Density across crystals of space group P6_3/mmc: search for a target value

I wanted to find which of 11 crystals of space group P6_3/mmc has a density of 8.335 g/cm³, within 0.200 g/cm³, calculating the density for one candidate at a time with PBE in VASP 6.6.1.

Below, each candidate is shown with its mean atomic mass, known in advance.

| candidate | mean atomic mass (u) |
|---|---|
| GeBP2 | 36.35 |
| ZnSn2N | 79.20 |
| Sc4Al | 41.36 |
| AlGa2 | 55.48 |
| SrHgI3 | 133.78 |
| Pt2SnP | 134.96 |
| MgS3 | 30.12 |
| NbSiN3 | 32.60 |
| Li3Lu | 48.95 |
| BaTl3B | 152.26 |
| BaC3 | 43.34 |

I guide the choice by a trend seen in earlier results for crystals of space group P6_3/mmc: those with a higher mean atomic mass mostly have a higher density.

My first calculation was for NbSiN3. It gave 4.842 g/cm³. Since the value falls short of the target, I took AlGa2, whose mean atomic mass is higher at 55.48 u. The result was 5.104 g/cm³. The result is below the target. Next came SrHgI3, with a higher mean atomic mass of 133.78 u, which gave 5.205 g/cm³. To bring the value up, I picked BaTl3B, with a higher mean atomic mass (152.26 u), and got 8.418 g/cm³. This crystal is the one I was looking for.